# Worked example: tuning the Fermi velocity of ZrN (rock salt) through the strain along [001] under uniaxial stress

The task in this exercise is to find the strain along [001] under uniaxial stress that brings the Fermi velocity of ZrN (rock salt) to 10.107 ×10⁵ m/s, to within 0.010 ×10⁵ m/s, using PBEsol as implemented in VASP 6.6.1. Calculations are available only at the following settings: 0, +0.75, +1.5 and +2.25 %.

To start, we try +0.75 %, which gives 10.208 ×10⁵ m/s. Because the result is too high and one run gives no direction, we add a run at +2.25 %, which yields 10.018 ×10⁵ m/s.

Next, a straight line through the two latest points suggests about +1.55 %. The nearest available choice, +1.5 %, yields 10.111 ×10⁵ m/s. That value lies close enough to the target of 10.107 ×10⁵ m/s, and the search stops after three runs.